The task: find the biaxial strain in the (110) plane at which Co3S4 (Fd-3m) has a strain normal to the plane of −1.524 %, to within 0.200 %. Each run is a PET-MAD-S 1.6 calculation in UPET. The choice is limited to -1.5, -0.75, +0.75 and +1.5 %, the only settings at which runs can be made.

We start at +0.75 % and get −0.752 %.

Because a crystal that is stretched in a plane usually gets thinner across it, a value that is too high points to +1.5 %. That run gives −1.482 %.

That is close enough to −1.524 %, so we stop.